Problem: find the biaxial strain in the (001) plane for which the Fermi velocity of LiGa2Pd (Heusler) equals 10.901 ×10⁵ m/s within a tolerance of 0.030 ×10⁵ m/s. Calculations use r2SCAN in GPAW. Consider only 0, +0.8, +1.6 and +2.4 %, since runs at any other setting are not possible here.

We begin at 0 % and obtain 11.307 ×10⁵ m/s.

The first value is too high, and it was obtained at an end of the range. Only one direction is left. Setting +1.6 % gives 10.905 ×10⁵ m/s.

The tolerance is satisfied, and the search is complete.